**Finding the biaxial strain in the plane normal to [001] that gives TiO2 (anatase) a target energy above the undeformed crystal**

At which biaxial strain in the plane normal to [001] does the energy above the undeformed crystal of TiO2 (anatase) reach 3.1 meV/atom, within 0.9 meV/atom? Calculations with PBEsol in the unnamed code answer this. Calculations can be run at +0.6, +1.2, +1.8, +2.4 and +3 % and at no other settings.

A first run at +1.8 % yields 6.6 meV/atom. With the value too high, the search moves toward +0.6 % because the energy rises as the crystal is deformed further. That run gives 0.7 meV/atom. The target lies between the results at +0.6 % and +1.8 %, so the next run is at +1.2 %, between them. It gives 2.9 meV/atom. With this result inside the tolerance, the search for 3.1 meV/atom is complete.